Matching a target band gap within crystals that contain selenium

Aim: find which of 15 crystals that contain selenium has a band gap of 0.441 eV, within 0.040 eV. The band gap is calculated with PBE in VASP, one candidate at a time. For each candidate, earlier calculations provide the formation energy. These values are listed below.

| candidate | structure | formation energy (eV/atom) |
|---|---|---|
| MgCd2TeSe2 | P3m1 | −0.72 |
| ZnCdPb3Se5 | Cm | −0.50 |
| Pb2SeS | P4mm | −0.55 |
| AgSe3 | Im-3m | 0.04 |
| Zn3Cd3Se2S4 | P3m1 | −0.66 |
| HfSe2O6 | P2_1/c | −1.73 |
| Pb7Se5S2 | R-3m | −0.56 |
| Zn4SnTe4Se | P4mm | −0.03 |
| InTlCu2Se4 | I-4 | −0.34 |
| MgCd2Se3 | I-4m2 | −0.83 |
| Sn3SeS2 | C2/m | −0.42 |
| ZnHgSe2 | R-3m | −0.20 |
| Al5AgSe8 | F-43m | −0.74 |
| SiGeSn2Se8 | Pmmm | −0.03 |
| CdW6SnSe6 | P-6 | −0.13 |

Guide for the search: in earlier results for crystals that contain selenium, the band gap is mostly smaller where the formation energy is higher.

First candidate: AgSe3. Its band gap comes out at 0.000 eV. Below the target. Next candidate: ZnHgSe2, with a lower formation energy of −0.20 eV/atom. Result: 0.000 eV. This is too low. The next choice is Sn3SeS2, whose formation energy is lower, at −0.42 eV/atom. It gives 0.000 eV. The result is too low. Next is a crystal with a lower formation energy: Pb7Se5S2, with −0.56 eV/atom. It gives 0.438 eV. It meets the target of 0.441 eV within the tolerance. The search stops after four runs.